# A survey of crystals of space group Imm2 for a prescribed minimum direct gap

The aim here is to identify, among 8 crystals of space group Imm2, a crystal whose minimum direct gap equals 0.796 eV within 0.050 eV. Candidates are calculated one after another with MS2 in VASP 6.6.1.

The table below lists the mean nearest-neighbour distance of each candidate, taken from earlier calculations.

<table>
<tr><th>candidate</th><th>mean nearest-neighbour distance (Å)</th></tr>
<tr><td>Al3Ga2Sb4As</td><td>2.6053</td></tr>
<tr><td>Si7GeSn2</td><td>2.4249</td></tr>
<tr><td>Cd5Te2Se2S</td><td>2.6667</td></tr>
<tr><td>MgSiO3</td><td>1.8090</td></tr>
<tr><td>Si3GeSn2</td><td>2.4756</td></tr>
<tr><td>YScInN3</td><td>2.2982</td></tr>
<tr><td>Al3Ga2AsP4</td><td>2.3745</td></tr>
<tr><td>AlGa2Sb2As</td><td>2.5601</td></tr>
</table>

Among crystals of space group Imm2, a larger mean nearest-neighbour distance has in earlier results mostly gone together with a smaller minimum direct gap. The search draws on this tendency.

For Al3Ga2Sb4As, the first candidate, the calculation yields 0.869 eV. Since the value exceeds the target, the next candidate should have a larger mean nearest-neighbour distance. The choice falls on Cd5Te2Se2S (2.6667 Å), which gives 0.811 eV. This crystal is therefore the one sought, and the search ends.